Using VASP with TPSS, effective hole mass is calculated candidate by candidate to find which of 11 crystals of space group P3m1 reaches 1.236 mₑ within 0.008 mₑ. As a starting point, the table below gives the band gap of each candidate from earlier calculations.

| candidate | band gap (eV) |
|---|---|
| AlGa2N3 | 2.166 |
| InBN2 | 0.629 |
| Al3As2P | 1.463 |
| MgPb2Se2S | 0.401 |
| InAlN2 | 0.793 |
| Pb2SeS | 1.304 |
| Ga3InN4 | 0.516 |
| Ga3InP4 | 0.940 |
| Cs3SbAsCl9 | 2.652 |
| ZrSiC2 | 0.868 |
| B6Sb5P | 0.496 |

The choice of candidates relies on a trend from earlier results for crystals of space group P3m1: a larger band gap mostly goes with a larger effective hole mass. First in line is AlGa2N3, with an effective hole mass of 0.437 mₑ. Next is Cs3SbAsCl9, whose band gap of 2.652 eV is larger. Its result is 1.231 mₑ. Matching the target of 1.236 mₑ, this crystal is the one sought, found after two runs.